At what share of S replaced by Se is the lattice parameter a of HgS (zinc blende) equal to 6.031 Å, within 0.010 Å? PBE calculations in ABINIT 10.8.3 give the answer. Runs are possible only at the following settings: 0, 25, 50, 75 and 100 %.

First run: 25 %, result 6.056 Å.
That is too high, and one run does not show which way to go. A second run at 75 % gives 6.190 Å.
The last step moved away from the target, so the search turns to 0 % on the other side. It gives 5.989 Å.
No setting meets the target. 0 % and 25 % are neighbours, and the target lies between their results, but neither is within the tolerance. The closest is 25 %, with 6.056 Å. A straight line between the two results reaches 6.031 Å at about 16 %.